This section describes how I searched for the strain along [010] under uniaxial stress at which the uniaxial stress of Pt4Si3Ge (Pm) equals 1.2 GPa within 0.1 GPa, with calculations at the MACE-MPA-0 level in MACE. Only -1, -0.5, +0.5 and +1 % can be used as settings.

At +0.5 %, the first calculation yields 0.6 GPa. The value so far is too low. Since more stretching needs more tensile stress, I moved to +1 %, which gave 1.2 GPa. That is close enough to the target of 1.2 GPa, and no further runs were needed.